For TaWSe2S2 (P3m1), which strain along [1-100] under uniaxial stress gives a density of 8.39 g/cm³ within 0.01 g/cm³? Calculations with PBE+D3(BJ) in VASP decide. Runs can be made only at -1.2, 0, +1.2 and +2.4 %.

At 0 %, the first run gives 8.41 g/cm³.

The value so far is too high. Since stretching a crystal usually lowers its density, the next setting is +1.2 %, on the side this indicates. It gives 8.35 g/cm³. Search ended without a match. Adjacent settings 0 % and +1.2 % bracket 8.39 g/cm³, yet neither is within the tolerance. The nearer result is that of 0 %, 8.41 g/cm³. By linear interpolation, the target would be reached at about +0.4 %.